Among 13 crystals that contain sulfur, we look for a crystal whose band gap equals 0.48 eV within 0.06 eV. Each candidate is calculated in turn with PBEsol in the unnamed plane-wave code. Earlier calculations report the volume per atom of all candidates, and the table below summarises these values.

| candidate | structure | volume per atom (Å³) |
|---|---|---|
| MoS | NiAs type | 14.2 |
| SnS | GeS type | 22.2 |
| Cs3AuS | Pm-3m | 56.0 |
| Na2S | antifluorite | 22.9 |
| FeS2 | Pa-3 | 12.6 |
| MnS | zinc blende | 14.8 |
| Zr2TeS | R-3m | 20.7 |
| MoS | zinc blende | 18.4 |
| Na2S | P-3m1 | 21.7 |
| ZnS | rock salt | 15.8 |
| IrS | rock salt | 14.5 |
| MoS2 | 2H-MoS2 type | 16.3 |
| SbSI | Pnma | 29.0 |

In earlier results for crystals that contain sulfur, the band gap is mostly larger where the volume per atom is larger. This guides which candidate we examine next. A first calculation for SbSI gives 1.55 eV. To bring the value down, we select FeS2, whose volume per atom of 12.6 Å³ is smaller, and obtain 0.25 eV. The last two results place the target at a volume per atom of about 15.5 Å³ on a straight line. Nearest among the remaining crystals is ZnS (15.8 Å³), which gave 0.00 eV. The calculation for ZnS runs against the rule of thumb and moves away from the target, so factors besides volume per atom play a role. We continue. Being below the target, this points to a crystal with a larger volume per atom, and Na2S (antifluorite), at 22.9 Å³, yields 2.43 eV. A linear estimate from the last two points suggests a volume per atom near 17.2 Å³. The closest remaining candidate is MoS2, at 16.3 Å³, giving 0.52 eV. With this result, the search finds the crystal that matches the target of 0.48 eV.